We search 13 films with (111) faces for a surface energy of 2.036 J/m² within 0.070 J/m². The surface energy of each candidate is calculated separately with PET-OMat-S in UPET. For each candidate, the mean nearest-neighbour distance has been calculated before. These values are summarised in the table that follows.

| candidate | crystal structure | film | mean nearest-neighbour distance (Å) |
|---|---|---|---|
| ZnPt3(111) | Cu3Au type | 4.5 Å | 2.7209 |
| YPb3(111) | Cu3Au type | 14.1 Å | 3.2579 |
| Fe3Ge(111) | Cu3Au type | 6.2 Å | 2.5270 |
| Ni(111) | fcc | 6.0 Å | 2.4593 |
| CuAu3(111) | Cu3Au type | 4.6 Å | 2.7407 |
| Nb(111) | bcc | 9.4 Å | 2.7193 |
| GaNi3(111) | Cu3Au type | 4.1 Å | 2.4607 |
| Au(111) | fcc | 7.2 Å | 2.9384 |
| NbZn3(111) | Cu3Au type | 6.8 Å | 2.7097 |
| K2PtBr6(111) | Fm-3m | 18.3 Å | 2.7484 |
| La3In(111) | Cu3Au type | 11.7 Å | 3.4518 |
| YB6(111) | Pm-3m | 4.7 Å | 1.7824 |
| CeAl3(111) | Cu3Au type | 9.9 Å | 2.9209 |

We rely on a trend found in earlier results for films with (111) faces. A larger mean nearest-neighbour distance there mostly comes with a lower surface energy. This trend informs which candidate to try.

1. Starting with Au(111), the result is 0.657 J/m².
2. Too low a result calls for a smaller mean nearest-neighbour distance. The candidate Ni(111), at 2.4593 Å, gives 2.059 J/m².

This crystal is the one that was sought. Its value matches the target of 2.036 J/m² within the tolerance.